Question: at which thickness of a film with (001) faces does the work function of VC (rock salt) reach 4.296 eV, within 0.009 eV? Answered by calculations with WC in GPAW 26.7.0. All structures had been relaxed with r2SCAN prior to the calculations. The calculations can be done at 4.1, 10.3, 16.5 and 22.6 Å and at no other settings.

The first calculation, at 16.5 Å, yields 4.315 eV. The value is above the target, and the direction is not yet known. Second run at 22.6 Å gives 4.328 eV. Wrong direction. Run at 10.3 Å, on the other side, gives 4.292 eV. The target was 4.296 eV, and this result is within tolerance. Done.